# Which of the crystals of three elements has the wanted band gap

The question is which of 11 crystals of three elements has a band gap of 2.6 eV, within 0.1 eV. I calculate the band gap with revPBE+D3(BJ) in CP2K 2026.2, one candidate at a time. The structures come from an earlier relaxation with PBEsol, not with the method used here. Here is the known mean atomic mass of every candidate.

```
candidate  structure  mean atomic mass (u)
Lu2HgO4       I4/mmm                  87.8
In2CuAu        P-3m1                 122.5
Cs3Sb2Cl9       P321                  68.7
AlGa2N3           Cc                  34.7
ZnSnO3           R-3                  46.4
GaAgO2           R3m                  52.4
K2HgO2        I4/mmm                  62.2
GaInSb2         R-3m                 107.0
GaInSb2        P-4m2                 107.0
AlCuAg          P3m1                  66.1
Si3Ge3N8          R3                  29.6
```

Among crystals of three elements, a higher mean atomic mass mostly goes with a smaller band gap, according to earlier results. That guides which candidate I try.

For GaAgO2, the first candidate, the band gap comes out at 0.5 eV. Too low, so I move to a lower mean atomic mass. Si3Ge3N8 has 29.6 u and comes out at 3.1 eV. A straight line through the last two results puts the target at a mean atomic mass of about 34.0 u. Of the crystals left, AlGa2N3 comes nearest (34.7 u), and it gives 2.6 eV. It falls within the tolerance, so this crystal is the one, found after three runs.